# Tuning the lattice parameter c of TiO2 (P4_2/mnm) by share of Ti replaced by Si

This search concerned the share of Ti replaced by Si needed for TiO2 (P4_2/mnm) to reach a lattice parameter c of 2.7594 Å, within 0.0100 Å. The lattice parameter c was calculated with r2SCAN, using VASP. The calculations were restricted to the settings 0, 25, 50, 75 and 100 %, and no other values were accessible.

The search began at 0 %, which gave 2.9609 Å.

At the outermost setting the value was too high. This left the settings on one side only, and of these 25 % was taken next. It gave 2.9023 Å.

A linear estimate from the last two runs put the target at about 86 %, so the next run was made at the nearest available setting, 75 %. It gave 2.7580 Å.

This was within the tolerance, and the search ended there.